The aim was a strain normal to the plane of 0.7 % for Sb2Se3 (Pnma), within 0.1 %, by varying the biaxial strain in the (100) plane. Calculations used PBE+D3(BJ) in VASP 6.6.1. Only -1.5, -0.75, +0.75 and +1.5 % are available as settings for the runs.

Starting at -1.5 %, we obtain 1.6 %. The current result is too high. Because a crystal that is stretched in a plane usually gets thinner across it, the search moved to +0.75 %, which gave -0.7 %. The linear estimate is -0.62 %. The nearest setting we can use is -0.75 %. It gives 0.7 %. This lies within the tolerance, which ends the search after three runs.